The task is to determine the share of Al replaced by Ga that brings the density of AlN (wurtzite) to 3.312 g/cm³, allowing a deviation of 0.100 g/cm³. Each run is a PBEsol calculation in VASP. Consider only 0, 25, 50, 75 and 100 %, since runs at any other setting are not possible here.

The first run, at 25 %, gives 4.013 g/cm³. The result exceeds the target. With only one run the direction is unknown, so we calculate at 50 % as well and obtain 4.745 g/cm³. Drawing a straight line through the last two results puts the target near 1 %. The closest setting available is 0 %. It gives 3.253 g/cm³. This lies within the tolerance, and the search ends.